The question here is which strain along [001] under uniaxial stress gives BeBr2 (Ibam) a transverse strain of 0.7 %, within 0.1 %. I calculated it with PBE+D3(BJ) in VASP 6.6.1. Runs are possible at -3, -1.5, +1.5 and +3 % and at no other settings.

First run: −1.5 %, result 0.3 %. The result so far is too low. Since a crystal that is stretched in one direction usually shrinks across it, I moved to −3 %, which gives 0.7 %. This meets the target of 0.7 % within the tolerance, and I stopped after two runs.